Finding the biaxial strain in the (001) plane that gives Ti3NbO8 (C2/m) a chosen mean nearest-neighbour distance

For Ti3NbO8 (C2/m), the question is which biaxial strain in the (001) plane gives a mean nearest-neighbour distance of 1.9792 Å within 0.0009 Å. It is answered with PBE calculations, run in VASP. Only the settings -0.75, 0, +0.75 and +1.5 % are available for runs.

A first run is made at 0 %. It gives 1.9844 Å. Here the value is too high, and stretching a crystal usually moves its atoms apart. This points to -0.75 % as the next setting, which yields 1.9786 Å. This meets the target of 1.9792 Å within the tolerance, and no further runs are needed.